The question is at which biaxial strain in the (0001) plane the volume per atom of SrAlSiH (P3m1) reaches 19.01 Å³, within 0.04 Å³. I answered it with r2SCAN calculations in VASP 6.6.1. You can't pick an arbitrary value here. Runs are possible only at -2.25, -1.5, -0.75 and 0 %.

The first run, at 0 %, gives 19.13 Å³.

The value so far is too high. Since stretching a crystal usually gives it more volume, the next setting to try is -1.5 %, and that gives 18.74 Å³.

A linear estimate from the last two runs says about -0.46 %. So the next run is at -0.75 %, the nearest available, giving 18.94 Å³.

Neither -0.75 % nor 0 % is within the tolerance, although the target of 19.01 Å³ sits between their results and no setting lies between them. The closest result belongs to -0.75 %: 18.94 Å³. A linear estimate places the target at about -0.47 %.

The table below lists every run from above in the order it was carried out.

```
strain (%)  volume per atom (Å³)
0                          19.13
-1.5                       18.74
-0.75                      18.94
```